Among 13 iron-doped crystals, one with a substitution energy of 2.1 eV within 0.1 eV is sought. MACE-MPA-0+D3(BJ) calculations in MACE 0.3.16 treat one candidate at a time. For each candidate, the distance to the site's neighbours is known from earlier calculations:

```
candidate,crystal structure,defect,mean distance to neighbours (Å)
Al2Ga3As5,R3m,"Fe-doped, cell of 30 atoms",2.37
Ga3In2As4P,R3m,"Fe-doped, cell of 30 atoms",2.39
W2SeS3,C2/m,"Fe-doped, cell of 24 atoms",2.36
WMo3S8,Pmm2,"Fe-doped, cell of 24 atoms",2.28
Ga4Te3S,Cm,"Fe-doped, cell of 32 atoms",2.51
Al2Ru,Fddd,"Fe-doped, cell of 48 atoms",2.59
Mo2SeS3,P-6m2,"Fe-doped, cell of 36 atoms",2.35
WMoSe2S2,P3m1,"Fe-doped, cell of 24 atoms",2.36
Ga3AlAs4,Pm,"Fe-doped, cell of 32 atoms",2.38
Ga3Te2Se,C2/m,"Fe-doped, cell of 36 atoms",2.49
Mo4Te3Se2S3,P3m1,"Fe-doped, cell of 36 atoms",2.50
IrSi,P2_13,"Fe-doped, cell of 32 atoms",2.63
Co8Si7Ge,R3,"Fe-doped, cell of 32 atoms",2.51
```

In earlier results for iron-doped crystals, those whose distance to the site's neighbours is larger mostly have a lower substitution energy. The selection follows this rule, restricted to iron-doped crystals.

1. The first candidate is Fe-doped Ga3In2As4P, with a substitution energy of 1.4 eV.
2. The next candidate, Fe-doped WMo3S8, has a smaller distance to the site's neighbours of 2.28 Å and gives 2.3 eV.
3. The next candidate, Fe-doped Mo2SeS3, has a larger distance to the site's neighbours of 2.35 Å and gives 2.1 eV.

This crystal is the one sought, and the search ends after three runs.